## Searching crystals that contain arsenic for a target transverse speed of sound

To find which of 9 crystals that contain arsenic reaches a transverse speed of sound of 1.882 km/s within 0.060 km/s, the candidates are calculated in turn with PET-OMat-S in UPET 0.3.1. Previous calculations have determined the volume per atom of each candidate. These values are collected in the table below.

\begin{tabular}{lrr}
\hline
candidate & structure & volume per atom (Å³) \\
\hline
B4SbAsP2 & R3m & 13.9 \\
Al4SbAs3 & Pmm2 & 25.1 \\
Al3SbAsP & C222\_1 & 24.6 \\
Cd2GeSnAs4 & P1 & 28.3 \\
ZnSiAs2 & I-42d & 22.2 \\
NiPt3As8 & R-3 & 18.0 \\
In2AgAsSe2 & I-4m2 & 29.2 \\
InAs & rock salt & 23.8 \\
AlIn4BAs5P & Cm & 25.0 \\
\hline
\end{tabular}

Earlier results for crystals that contain arsenic show that those with a larger volume per atom mostly have a lower transverse speed of sound. The next candidate is chosen with this in mind.

1. For the first candidate, AlIn4BAs5P, the calculation gives 2.481 km/s.
2. The result is above the target. The search therefore moves to a crystal with a larger volume per atom, Cd2GeSnAs4 (28.3 Å³), which gives 1.899 km/s.

With this result inside the tolerance, the crystal is identified, and the workflow stops after two runs.